For Cs2TaNbO6 (Pmm2), the biaxial strain in the (001) plane is varied until the mean nearest-neighbour distance equals 2.1076 Å within 0.0005 Å. Each run uses r2SCAN in VASP 6.6.1. Runs are possible only at the following settings: -3.6, -2.4, -1.2 and 0 %.

The search starts at 0 %, which gives 2.1136 Å. −1.2 % is chosen next because the value so far is too high and stretching a crystal usually moves its atoms apart. It gives 2.1104 Å.

Fitting a straight line to the last two results puts the target near −2.2 %. The run is made at −2.4 %, the nearest available setting, and gives 2.1073 Å. The target is met at −2.4 %, with 2.1073 Å, after three runs.